# Screening crystals of space group P3m1 that contain nitrogen by elastic constant C11

An elastic constant C11 of 424.67 GPa, within 10.00 GPa, is wanted from one of 9 crystals of space group P3m1 that contain nitrogen. Calculations with PET-OMAD-S in UPET 0.3.1 test the candidates one after another. Earlier calculations give the formation energy of each candidate:

```
candidate    formation energy (eV/atom)
ScAlGa2N4                         -1.07
TaW5CN5                           -0.16
Al3Ga5As5N3                       -0.26
MgGeN2                            -0.49
AlGa3P2N2                         -0.33
Ti3AlN4                           -1.48
HfTa2CN2                          -1.20
TaV2RuCN3                         -0.64
Ga5BSb2N4                         -0.20
```

For crystals of space group P3m1 that contain nitrogen, earlier results show that a higher formation energy mostly goes with a lower elastic constant C11. This guides the choice.

TaV2RuCN3 is tried first. Its elastic constant C11 is 496.14 GPa.

The value is too high. Next comes AlGa3P2N2, whose formation energy is higher, at -0.33 eV/atom. It gives 169.36 GPa.

Assuming a straight line through the last two results, the target lies at a formation energy of about -0.57 eV/atom. We pick MgGeN2, whose formation energy of -0.49 eV/atom is closest, and get 235.35 GPa.

This search found nothing. The target was 424.67 GPa. Read with the search rule, the results so far put the formation energy of the wanted crystal between -0.64 eV/atom and -0.49 eV/atom. No remaining candidate has a formation energy in that range. The nearest result was 496.14 GPa, for TaV2RuCN3.